The task is to identify which of 11 films with (11-20) faces has an ionisation energy of 4.9 eV within 0.1 eV. Candidates are calculated one after another with WC, using GPAW. Prior to these calculations, all structures had been relaxed with PBE.

For each candidate, the band gap has been obtained in earlier calculations. These values are collected in the table below.

| candidate | crystal structure | film | band gap (eV) |
|---|---|---|---|
| AlGaInP3(11-20) | P3m1 | 8.0 Å | 1.363 |
| AlInBiSb(11-20) | R3m | 9.2 Å | 0.635 |
| GaP(11-20) | wurtzite | 3.9 Å | 1.979 |
| Zn2SeS(11-20) | R3m | 7.9 Å | 2.076 |
| GaIn2SbP2(11-20) | P3m1 | 4.3 Å | 1.542 |
| KBiS2(11-20) | R-3m | 6.2 Å | 0.882 |
| LiNbO3(11-20) | R3c | 10.4 Å | 3.104 |
| ZnTe(11-20) | wurtzite | 8.7 Å | 1.947 |
| GaAlN2(11-20) | R3m | 7.9 Å | 1.816 |
| CsRbH2(11-20) | R-3m | 11.0 Å | 2.022 |
| Ga2AsP(11-20) | R3m | 8.0 Å | 1.128 |

Earlier results for films with (11-20) faces show that those with a larger band gap mostly have a higher ionisation energy. This was used to guide the choice of candidates.

The search is started with AlGaInP3(11-20), which gives 5.5 eV.

With the result above the target, KBiS2(11-20) is selected next for its smaller band gap of 0.882 eV. This yields 4.2 eV.

A linear estimate from the two most recent results points to a band gap of about 1.141 eV. The nearest remaining candidate is Ga2AsP(11-20), with 1.128 eV, for which 5.2 eV is obtained.

The search was concluded without a match. The band gap required to reach 4.9 eV was estimated from the preceding results and the guiding rule to lie between 0.882 eV and 1.128 eV, but none of the untried candidates has a value in that range. The nearest value, 5.2 eV, was found for Ga2AsP(11-20).